An effective electron mass of 0.580 mₑ, within 0.040 mₑ, is looked for among 8 crystals of three elements. Candidates are calculated singly with GLLB-SC in GPAW 26.7.0. The calculations were done on structures that had previously been relaxed with r2SCAN+D3(BJ). From earlier calculations, the following values of band gap are available for the candidates:

```
candidate  structure  band gap (eV)
SbAsS3          C2/m          1.415
Bi3SbTe6          Pm          0.798
BiSb3Se6          Cm          0.451
AsSI            Pnma          2.264
Hf2PtS6         C2/m          1.853
B4PN3           R-3m          4.500
HfSnS4          P3m1          2.294
ScHO2         Cmc2_1          7.733
```

Previous calculations on crystals of three elements mostly show a larger effective electron mass for those with a larger band gap. The search was guided accordingly.

First, SbAsS3 is tried, giving 0.336 mₑ. The result is below the target. HfSnS4, whose band gap is larger (2.294 eV), is calculated next, and 0.593 mₑ is obtained. This crystal is therefore the one that was sought, and the search ends after two runs.